Using PBE in GPAW 26.7.0, we search for the biaxial strain in the (0001) plane at which the volume per atom of AlBN2 (P3m1) equals 8.372 Å³ to within 0.030 Å³. The only settings at which we can run the calculation are -4.5, -3, -1.5 and 0 %.

The first run, at -3 %, gives 7.976 Å³.

To correct a value that is too low, we use the fact that stretching a crystal usually gives it more volume. It points to 0 % as the next setting, for which we find 8.391 Å³. The result therefore lies close enough to the target of 8.372 Å³, and we stop after two runs.